This search concerns SiGe (Pm): which strain along [010] under uniaxial stress brings its transverse strain to 0.167 %, within 0.030 %? Each run is a calculation with PBE in GPAW. Runs can be carried out at the following settings only: -1.6, -0.8, +0.8 and +1.6 %.

Starting at +0.8 %, the result is -0.132 %.

As a crystal that is stretched in one direction usually shrinks across it, and the present result is too low, the setting -0.8 % lies on the appropriate side. Its run gives 0.147 %.

Since this is within the tolerance, the search is closed, having taken two runs in total.